Searching among crystals that contain titanium for a target shear modulus

The task is to find which of 10 crystals that contain titanium has a shear modulus of 63.29 GPa, within 2.00 GPa. The shear modulus is calculated one candidate at a time with PET-OMAD-S in UPET 0.3.1. From earlier calculations, the mean nearest-neighbour distance of each candidate is already known:

```
candidate	structure	mean nearest-neighbour distance (Å)
TiFe	CsCl type	2.53
TiTa4Mo5	P4/mmm	2.75
LiTiAg2	Heusler	2.74
TiVSi2	Cmmm	2.50
HfTiSi4	P2/c	2.55
TiS	WC type	2.45
TiNbGe4	Amm2	2.61
TiSi2	Cmcm	2.49
ZrTiSi2	P2_1/m	2.53
Ti2TaNbSi8	Amm2	2.50
```

Among crystals that contain titanium, a larger mean nearest-neighbour distance has mostly gone with a lower shear modulus in earlier results. I used that to guide the choice.

The search begins with HfTiSi4. Its shear modulus is 93.50 GPa. The result is above the target. I therefore moved to a crystal with a larger mean nearest-neighbour distance, namely TiNbGe4 (2.61 Å), which gives 64.05 GPa. This is close enough to the target of 63.29 GPa, so the search ends here, after two runs.